The band gap of 10 crystals of space group R3m that contain selenium is to be calculated with PBEsol in GPAW, one candidate at a time, until one meets 1.3 eV within 0.1 eV.

Values of the formation energy from earlier calculations are available for all candidates and appear in the table that follows.

| candidate | formation energy (eV/atom) |
|---|---|
| MnCdTeSe | -0.2203 |
| NaSbTeSe | -0.5330 |
| Cd5Te4Se | -0.4074 |
| ScInSeS | -1.2517 |
| NiSe | -0.3335 |
| NaBiSeS | -0.7509 |
| BiSe3 | 0.0716 |
| Co3Si2SeS | -0.3003 |
| MgCdSe2 | -0.8873 |
| Na2Li2SeS | -1.1135 |

Since earlier results for crystals of space group R3m that contain selenium show a higher formation energy mostly accompanying a smaller band gap, the search among them relied on this tendency. The first candidate is Co3Si2SeS, whose band gap comes out as 0.0 eV. This is too low, so a crystal with a lower formation energy comes next: MgCdSe2, whose formation energy is -0.8873 eV/atom. It gives 1.3 eV. This is the crystal that was sought, and the search ends here.